We want the strain along a shortest lattice vector under uniaxial stress at which MoSeS (single layer) has a minimum direct gap of 1.424 eV, to within 0.007 eV. To find it we run WC in FLEUR MaX-R8.1 at several settings. The crystal structures were relaxed beforehand with PBE, not with the method used for these values. Calculations can be done at 0, +1.2, +2.4 and +3.6 %, and at no other setting.

We start at +1.2 % and get 1.530 eV. Above target. To learn which way the value moves, we run at 0 % as well and obtain 1.575 eV. The linear estimate from the two latest results is about +4.0 %. At +3.6 %, the nearest available setting, the result is 1.426 eV. That is within the tolerance, so the search ends here.